# Matching a desired density within crystals that contain oxygen

Which of 9 crystals that contain oxygen has a density of 6.219 g/cm³, within 0.090 g/cm³? To answer this, the density is calculated candidate by candidate at the SevenNet-0+D3(BJ) level using SevenNet.

The mean atomic mass, already known for every candidate, is listed below.

```json
[
  {"candidate": "Si3GeO8 (P2)", "mean atomic mass (u)": 23.7},
  {"candidate": "BaTi2O5 (C2)", "mean atomic mass (u)": 39.1},
  {"candidate": "LuGa2InO6 (P-3m1)", "mean atomic mass (u)": 52.5},
  {"candidate": "GeSnO4 (P-42_1m)", "mean atomic mass (u)": 42.6},
  {"candidate": "GaInCu2O4 (Pmma)", "mean atomic mass (u)": 47.0},
  {"candidate": "CdSnO2 (I4mm)", "mean atomic mass (u)": 65.8},
  {"candidate": "VClO (Pmmn)", "mean atomic mass (u)": 34.1},
  {"candidate": "MgZnCdO3 (Cm)", "mean atomic mass (u)": 41.7},
  {"candidate": "LaInO3 (Imma)", "mean atomic mass (u)": 60.3}
]
```

In the case of crystals that contain oxygen, earlier work shows that a higher mean atomic mass is largely associated with a higher density, and the search is steered accordingly.

The initial calculation, for LuGa2InO6, returns a density of 7.363 g/cm³. As this exceeds the target, a crystal with a lower mean atomic mass is chosen next: BaTi2O5, with 39.1 u, which gives 5.054 g/cm³. From a linear estimate through the last two points, the target should lie at a mean atomic mass of approximately 45.9 u. We therefore calculate GaInCu2O4 (47.0 u), the nearest remaining candidate, obtaining 6.208 g/cm³. This crystal therefore meets the criterion of 6.219 g/cm³, and the search concludes after three runs.